## Which pressure gives Na (bcc) the wanted Young's modulus

I looked for the pressure that gives Na (bcc) a Young's modulus of 12.62 GPa, allowing 0.70 GPa either way. The calculations use PET-OMAD-S in UPET. The available runs cover 0, 2, 4, 6 and 8 GPa and nothing in between.

The first run, at 8 GPa, gives 19.45 GPa. My first run used a setting at one end of the available range, and the value came out too high. That left only the settings on one side. I ran 6 GPa next, and it gave 15.83 GPa. A straight line through the last two runs reaches the target at about 4.2 GPa. The nearest setting available is 4 GPa, which gives 12.69 GPa. This lies close enough to the target of 12.62 GPa, and I stopped after three runs.

Below is the full set of runs mentioned above, from first to last.

```
pressure (GPa)	Young's modulus (GPa)
8	19.45
6	15.83
4	12.69
```